The goal here is to find the pressure at which YSe (rock salt) has a lattice parameter a of 5.6693 Å, within 0.0020 Å. We answer this with PBEsol, using ABINIT. The runs can only be made at the following settings: 0, 0.5, 1 and 1.5 GPa.

The search begins with a run at 0.5 GPa, which gives 5.6799 Å.
To correct a value that is too high, we use the fact that pressure usually shortens the lattice parameters. This leads to 1.5 GPa, and the run gives 5.6593 Å.
A straight line through the last two runs reaches the target at about 1.01 GPa. The nearest available setting is 1 GPa, which gives 5.6695 Å.
This is within the tolerance, so the search ends after three runs.